This section finds the strain along [1-100] under uniaxial stress that gives AlGaIn2O6 (R3) a volume per atom of 10.971 Å³. The tolerance is 0.009 Å³. PBE calculations in VASP 6.6.1 are used. The choice of setting is limited to -2.4, -1.2, 0, +1.2 and +2.4 %.

The first run, at 0 %, gives 11.039 Å³. The value so far is too high. Since stretching a crystal usually gives it more volume, the next setting is -1.2 %. It gives 10.990 Å³. The step helped but was not enough. A run further on, at -2.4 %, gives 10.943 Å³. The target of 10.971 Å³ lies between the results for -2.4 % and -1.2 %, which are neighbouring settings. Neither result is within the tolerance. The closest is -1.2 %, with 10.990 Å³. A straight line between the two results reaches the target at about -1.7 %.